# Tuning the electron affinity of GeSe (Pnma) by number of layers

This search finds the number of layers for which GeSe (Pnma) reaches an electron affinity of 3.261 eV, with a tolerance of 0.010 eV. Runs use RPBE in GPAW. All structures had been relaxed with rev-vdW-DF2 before these calculations. The available settings are limited to 1, 2, 3 and 4 layers. No other values can be run.

A first calculation at 4 layers yields 3.493 eV. The first run already used a setting at the end of the range, and its value came out too high. That leaves only the settings on one side of it, so the next run uses 2 layers. It gives 3.369 eV. Right direction, too short a step. At 1 layer the result is 3.262 eV. With this result inside the tolerance, the search ends. It took three runs.

For reference, the runs described above are tabulated below in chronological order.

```
layers,electron affinity (eV)
4,3.493
2,3.369
1,3.262
```